**Finding the pressure that gives TiCoSb (half-Heusler) the wanted minimum direct gap**

This memo describes a search for the pressure at which TiCoSb (half-Heusler) has a minimum direct gap of 1.973 eV, within 0.009 eV. Each run is a calculation with G0W0@PBE in ABINIT. The structures used here come from an earlier relaxation with PBEsol. Runs are possible at 0, 2, 4 and 8 GPa and at no other setting.

A first run at 0 GPa gives 1.875 eV.

The starting setting sat at the edge of what is available, and the value it produced is too low. That leaves only settings on one side. Running 2 GPa next gives 1.923 eV.

The straight line through the last two points crosses the target at about 4.1 GPa. Running at 4 GPa, the closest available setting, gives 1.969 eV.

This meets the tolerance, and no further runs are needed.